Runs in SevenNet 0.13.0 with SevenNet-0 are used to find the strain along [1-100] under uniaxial stress at which the mean nearest-neighbour distance of Ga2BiAs (P3m1) comes to 2.5483 Å, to within 0.0005 Å. The choice is restricted to -2, -1, 0, +1 and +2 %.

At -2 %, the first calculation gives 2.5381 Å. -1 % is tried next because the value so far is too low and stretching a crystal usually moves its atoms apart. The result is 2.5419 Å.

On a linear estimate the target lies at about +0.7 %. The nearest setting that can be used is +1 %. It gives 2.5472 Å. That moved towards the target without reaching it, so the next run goes further, to +2 %. It gives 2.5486 Å. The result is within the tolerance. The search is complete after four runs.

Table of runs, in order of calculation.

| strain (%) | mean nearest-neighbour distance (Å) |
|---|---|
| -2 | 2.5381 |
| -1 | 2.5419 |
| 1 | 2.5472 |
| 2 | 2.5486 |